Here we search for one setting. What pressure brings the lattice parameter c of In2SbF (P-6m2) to 20.8811 Å? We accept any result within 0.0600 Å. The runs use VASP 6.6.1 with rev-vdW-DF2. The answer must come from the settings we can actually run. Those are 0, 1, 2 and 4 GPa, and only those.

We begin with a run at 2 GPa. It returns 20.2339 Å. So far the value is too low. Since pressure usually shortens the lattice parameters, the search moves to 1 GPa. That run gives 20.5039 Å. Fit a straight line to the last two points. The target falls at roughly -0.4 GPa. So we run at 0 GPa, the nearest setting. We get 20.8604 Å. The result lies within the tolerance. The search is over after three runs.

Here is the full list of runs. The order is the order of calculation.

```
pressure (GPa),c (Å)
2,20.2339
1,20.5039
0,20.8604
```